This workflow looks for the biaxial strain in the (001) plane that brings the minimum direct gap of HfSn3O8 (P2/m) to 4.04 eV, with a tolerance of 0.03 eV. The calculations use PBE0@PBE in GPAW. Before these calculations, the structures had been relaxed with a different method, PBEsol. No run can be made at settings other than -1.2, 0, +1.2 and +2.4 %.

The first run, at 0 %, gives 4.11 eV.

The result lies above the target. With only one run, the direction is not yet known, so the next run is placed at −1.2 %. It gives 4.23 eV.

A straight line through the last two runs reaches the target at about +0.7 %. The nearest available setting is +1.2 %, which gives 3.98 eV.

No available setting meets the tolerance. The neighbouring settings 0 % and +1.2 % give results on either side of 4.04 eV, and of the two, +1.2 % comes closest with 3.98 eV. Interpolating linearly between them places the target near +0.6 %.

Each run mentioned above is summarised in the table that follows, in the order it was made.

| strain (%) | minimum direct gap (eV) |
|---|---|
| 0 | 4.11 |
| −1.2 | 4.23 |
| 1.2 | 3.98 |